The thickness of a film with (0001) faces at which Al2O3 (R-3c) reaches a given electron affinity

At what thickness of a film with (0001) faces does the electron affinity of Al2O3 (R-3c) come to 1.779 eV, within 0.020 eV? This is answered by calculations with r2SCAN, carried out in VASP 6.6.1. The crystal structures had been relaxed with PBEsol before these calculations were made. The settings covered by the runs are 4.3, 6.5, 8.7 and 10.8 Å. No other settings can be checked with this data.

At 10.8 Å, the first calculation gives 1.325 eV. The first run used a setting at one end of the available range, and its value came out too low. Only settings on one side of it remain, so the next run uses 6.5 Å. It gives 1.567 eV. The result came closer to the target but did not reach it, so the search continues to 4.3 Å. There the result is 1.790 eV. This is within the tolerance, and the search ends after three runs.

The following table gives each of these runs in turn, in the same order as they were carried out.

```
thickness (Å),electron affinity (eV)
10.8,1.325
6.5,1.567
4.3,1.790
```